At what biaxial strain in its plane does HfSeS (single layer) reach a band gap of 1.099 eV, to within 0.010 eV? Calculations with PBE in CP2K answer this. We can run calculations at 0, +0.75, +1.5 and +2.25 % and at no other settings.

Starting at +2.25 %, the result is 1.182 eV.

With the first run at the end of the available range and its result too high, the search can only move one way. Next is +1.5 %, which gives 1.100 eV.

This meets the target of 1.099 eV within the tolerance, so no further runs are needed.